Strain along [1-100] under uniaxial stress and the uniaxial stress of CdSe (wurtzite)

Calculations with MACE-MPA-0+D3(BJ) in MACE were used to find at which strain along [1-100] under uniaxial stress the uniaxial stress of CdSe (wurtzite) came to -0.41 GPa, within 0.08 GPa. The settings open to the runs were limited to -2.4, -1.2, +1.2 and +2.4 %.

The starting point was +1.2 %, where the value came out as 0.40 GPa. The value so far was too high. Since more stretching needs more tensile stress, the next run used -1.2 %, which gave -0.37 GPa. That value was close enough to -0.41 GPa, and the search stopped there, having taken two runs.